# Selecting among crystals of space group P4/mmm by formation energy

The search covers 9 crystals of space group P4/mmm for a formation energy of -3.10 eV/atom ± 0.10 eV/atom. Each candidate is calculated separately with SevenNet-l3i5 in SevenNet. Earlier calculations provide the following mean nearest-neighbour distances for the candidates.

| candidate | mean nearest-neighbour distance (Å) |
|---|---|
| Mg2ScTaO6 | 2.08 |
| SrCaZr2O6 | 2.26 |
| Ba2ZrTiO6 | 2.21 |
| KScRu2O6 | 2.09 |
| Ag2ClF | 2.58 |
| ZrCrN2 | 2.20 |
| Mg4GeSn | 2.83 |
| Sr3Zr2HfO9 | 2.25 |
| ZnGaCu2 | 2.63 |

Earlier results for crystals of space group P4/mmm mostly pair a larger mean nearest-neighbour distance with a higher formation energy. The next candidate is chosen on that basis. First run: Sr3Zr2HfO9, giving -3.25 eV/atom. SrCaZr2O6 follows, chosen for its larger mean nearest-neighbour distance of 2.26 Å. Result: -3.12 eV/atom. With this result inside the tolerance, this crystal is the answer. The search ends.